In this exercise, the density of 12 crystals that contain ruthenium is calculated one candidate at a time, using PET-OMAD-S in UPET, until one comes within 0.2 g/cm³ of 9.1 g/cm³. The table below lists the mean atomic mass of each candidate, which is already known.

| candidate | structure | mean atomic mass (u) |
|---|---|---|
| Sc3TiRu4 | Im-3m | 73 |
| TiRu2W | P4/mmm | 108 |
| Ru2N | R-3m | 72 |
| LaRuSi3 | I4mm | 65 |
| Nb3Ru2N5 | R-3m | 55 |
| Ru3Si2 | P-3m1 | 72 |
| TiAlRuW | F-43m | 90 |
| PtRu5 | P-6m2 | 117 |
| TiTaNbRu3 | Pmm2 | 104 |
| IrRuMo2Si8 | Cmmm | 59 |
| RuSi | NiAs type | 65 |
| RhRu | R-3m | 102 |

To guide the choice, we rely on earlier results for crystals that contain ruthenium: where the mean atomic mass is higher, the density is mostly higher as well.

The first candidate is Ru2N, whose density comes out at 11.1 g/cm³.

The result is above the target, so we move to a crystal with a lower mean atomic mass. We choose Nb3Ru2N5 (55 u), which gives 9.1 g/cm³.

This is the crystal we were looking for, so the search stops here.